The task is to find the strain along [111] under uniaxial stress at which AlP (zinc blende) has a volume per atom of 20.893 Å³. A deviation of 0.020 Å³ is allowed. Each run is a calculation with LAK, done in VASP. The runs can be done at -1, 0, +1 and +2 %. No other settings are possible.

We start at -1 %. The result is 20.633 Å³.

The value so far is too low. We know that stretching a crystal usually gives it more volume. So the next setting is +1 %, on the side this points to. It gives 20.896 Å³.

The target of 20.893 Å³ is reached within the tolerance. The search ends after two runs.